Which of the crystals that contain mercury has the formation energy I was after

I searched 11 crystals that contain mercury for a formation energy of −0.3962 eV/atom, with a tolerance of 0.0700 eV/atom, calculating one candidate at a time with PBEsol in Quantum ESPRESSO. I collected the mean nearest-neighbour distance of the candidates from earlier calculations in this table:

| candidate | structure | mean nearest-neighbour distance (Å) |
|---|---|---|
| Zr3Nb3Hg2 | R32 | 2.76 |
| Cd3HgTe2SeS | P3m1 | 2.65 |
| CaZrHg2S4 | Pc | 2.54 |
| Nb3Hg | Pm-3n | 2.69 |
| Zn4HgS5 | R3m | 2.33 |
| Hg5Se2S3 | R3m | 2.58 |
| Zn2CdHgTe4 | Cm | 2.68 |
| Zn2CdHgTe4 | P3m1 | 2.68 |
| Mg3Zn2HgO6 | C2 | 1.99 |
| Ba2Al2HgO6 | R-3m | 1.94 |
| CdHgO2 | R-3m | 2.06 |

Earlier results for crystals that contain mercury suggest that the formation energy is mostly higher when the mean nearest-neighbour distance is larger. That guided my choice.

The first run, on Nb3Hg, gives 0.0634 eV/atom.

This is too high, so a crystal with a smaller mean nearest-neighbour distance is next: CaZrHg2S4, with 2.54 Å. It gives −1.0517 eV/atom.

Linearly, the last two results point to a mean nearest-neighbour distance of about 2.63 Å. The nearest remaining crystal is Cd3HgTe2SeS with 2.65 Å. It comes out at −0.3701 eV/atom.

So this crystal is the answer, after three runs.